Question: which of 9 crystals that contain tin has an effective hole mass of 0.456 mₑ, within 0.010 mₑ? The effective hole mass is calculated for one candidate at a time with r2SCAN+D3(BJ) in GPAW. Candidates and their band gap from prior calculations:

```
candidate         band gap (eV)
Sn3Se2S4 (C2/m)             1.2
Hf2SnSe4S2 (Cm)             0.8
Sn5Se7S3 (P3m1)             1.0
SnS2 (P6_3mc)               1.6
HfSnSe3S (P3m1)             0.6
GeSn2Se6 (P-31m)            0.6
GeSnSe2S2 (C2/m)            0.5
SnSeS (P6_3mc)              1.1
Sn3Se4S2 (P3m1)             1.0
```

The choice of candidate relies on earlier results for crystals that contain tin, in which a larger band gap mostly came with a larger effective hole mass. Starting with Sn3Se4S2, the effective hole mass comes out as 0.637 mₑ. A smaller band gap should lower the result. Candidate Hf2SnSe4S2 (0.8 eV) gives 0.456 mₑ. This crystal is the one sought. Search complete.